For MgAlMo4 (C2/m), the biaxial strain in the (001) plane is sought at which the volume per atom equals 15.7 Å³ within a tolerance of 0.1 Å³. The calculations are done with PBEsol in CP2K 2026.2. The settings for which runs can be made are limited to -2.4, -1.2, 0, +1.2 and +2.4 %. Values between or beyond these cannot be calculated.

The initial calculation at +2.4 % yields 16.5 Å³. The result so far is too high, and since stretching a crystal usually gives it more volume, the setting 0 % is the appropriate next step. It gives 16.1 Å³.

A linear estimate from the last two results places the target at about −2.4 %. The closest setting available, −2.4 %, gives 15.7 Å³. This is within the tolerance, and the search ends here.